This search looks for the share of Sb replaced by As that brings the lattice parameter a of AlGaIn2Sb4 (Pmm2) to 4.4288 Å, with a tolerance of 0.0200 Å, using LDA calculations run in VASP. The calculations are restricted to the following settings: 0, 25, 50, 75 and 100 %.

The first run, at 75 %, gives 4.2082 Å. The value is below the target. Since one run alone does not indicate the direction, we try 50 %, which gives 4.2574 Å.

The last step went the right way but not far enough, so the next run is at 25 %, further on. It gives 4.3552 Å. From a straight line through the latest two values, the target falls at roughly 6 %. Running the nearest setting, 0 %, gives 4.4394 Å. That meets the target: at 0 %, the value is 4.4394 Å.

The table below lists all runs described above, in the order in which they were made.

```
share replaced (%)   a (Å)
75                  4.2082
50                  4.2574
25                  4.3552
0                   4.4394
```